Goal: a band gap of 1.59 eV (tolerance 0.04 eV) among 15 crystals of space group Pmn2_1. Method: rev-vdW-DF2 in Quantum ESPRESSO, one candidate per run. The formation energy of each candidate is known from earlier calculations and is listed below.

| candidate | formation energy (eV/atom) |
|---|---|
| GePbPBr | -0.4342 |
| SiPbS2F2 | -1.5299 |
| CdPbTe2 | -0.2361 |
| Ge2BrN | -0.1827 |
| Mo2Se3S | -0.7704 |
| GeSnPCl | -0.3481 |
| SiSnTe2F2 | -1.2130 |
| PbSe4S | -0.0031 |
| HgSnTeSe | -0.1948 |
| PbSnS2 | -0.6133 |
| WSnSe4 | -0.2816 |
| GeSnTe2 | -0.1645 |
| GeSnPI | -0.3030 |
| ZnSnTe2 | -0.1919 |
| WSnTe4 | 0.0134 |

Earlier results for crystals of space group Pmn2_1 link the two properties: a higher formation energy mostly means a smaller band gap. I pick the candidate accordingly.

I started with WSnSe4 and obtained 0.00 eV. The result is below the target. Next came SiPbS2F2, with a lower formation energy of -1.5299 eV/atom, which gave 1.58 eV. This is the crystal the search was meant to find, and no further candidates need checking.